At which strain along [010] under uniaxial stress does the volume per atom of W3Si5Ge (Cm) reach 13.676 Å³, within 0.020 Å³? This is determined by calculations with PBEsol in GPAW 26.7.0. No settings other than -1.5, 0, +1.5 and +3 % were considered in the calculations.

The search is started at +3 %, where 13.967 Å³ is obtained.

The next run used 0 %, which gave 13.665 Å³. This setting was chosen on the side indicated by physics, since stretching a crystal usually gives it more volume and the preceding value was too high.

The target is met: 0 % gives 13.665 Å³, after two runs in total.